### Search for a target effective electron mass among crystals that contain oxygen

Aim: find which of 16 crystals that contain oxygen reaches an effective electron mass of 0.55 mₑ, give or take 0.02 mₑ. Method PBEsol, program CP2K 2026.2, one crystal at a time. Table of minimum direct gap for the candidates, taken from earlier calculations:

| candidate | minimum direct gap (eV) |
|---|---|
| ScAlCu2O4 (P-3m1) | 2.021 |
| Hf2Pb3O7 (I4/mmm) | 1.960 |
| Lu2GaInO6 (P-6m2) | 2.099 |
| Ba2MgTeO6 (Fm-3m) | 1.955 |
| LaYTa2O8 (P2) | 4.199 |
| LaAlO3 (Imma) | 3.645 |
| Ga2O3 (C2/m) | 1.955 |
| KGeAsO (R3m) | 0.534 |
| Y3AlO6 (R3) | 4.654 |
| HfGe3O8 (P2/m) | 1.169 |
| KSiAsO (R3m) | 0.544 |
| HfPbO3 (Amm2) | 2.598 |
| Zr2HfTiO8 (C222) | 2.956 |
| GeSnO4 (P312) | 2.238 |
| K4HfCO6 (Imm2) | 3.546 |
| Ti2SnPb3O9 (Pmm2) | 1.603 |

For crystals that contain oxygen, earlier results suggest that the effective electron mass is mostly larger where the minimum direct gap is larger. I pick candidates on that basis.

For HfGe3O8, the first candidate, the effective electron mass is 0.24 mₑ. Too low. I switch to a larger minimum direct gap, choosing GeSnO4 at 2.238 eV: 0.45 mₑ. Taking the last two results as a straight line, the target lies at a minimum direct gap near 2.747 eV, so I calculate HfPbO3 (2.598 eV) next: 0.28 mₑ. Against the rule of thumb, HfPbO3 takes me further from the target. The minimum direct gap alone does not decide it, and I go on. Since the value is too low, I pick K4HfCO6, whose minimum direct gap is larger at 3.546 eV. Result: 0.56 mₑ. That is the one. I stop here.